## Selecting from crystals that contain titanium by volume per atom

We searched 10 crystals that contain titanium for a volume per atom of 10.20 Å³ within 0.20 Å³, calculating one candidate at a time with PBEsol in VASP 6.6.1.

Each candidate with its known mean atomic mass:

| candidate | structure | mean atomic mass (u) |
|---|---|---|
| TiMoN2 | R3m | 42.96 |
| TiZnAg2O4 | P-3m1 | 49.12 |
| TiGeO4 | Pmn2_1 | 30.75 |
| TiFeTe4 | P2/m | 102.35 |
| TiO | P-62m | 31.93 |
| Ti4Ag3Ir | P4/mmm | 88.41 |
| TiNbSi2 | Heusler | 49.24 |
| TiNb3N2 | Imm2 | 59.10 |
| TiNb2Mo3N6 | P3m1 | 50.46 |
| TiCu | P4/mmm | 55.71 |

For crystals that contain titanium, earlier results mostly pair a higher mean atomic mass with a larger volume per atom, and this guides the search.

For TiNbSi2, the first candidate, the result is 14.94 Å³. Above the target, hence TiGeO4 next, whose mean atomic mass of 30.75 u is lower. Result: 9.90 Å³. A straight line through the last two results puts the target at a mean atomic mass of about 31.85 u. Closest among those left is TiO (31.93 u), which gives 10.10 Å³. This lies close enough to the target of 10.20 Å³, which makes this crystal the answer.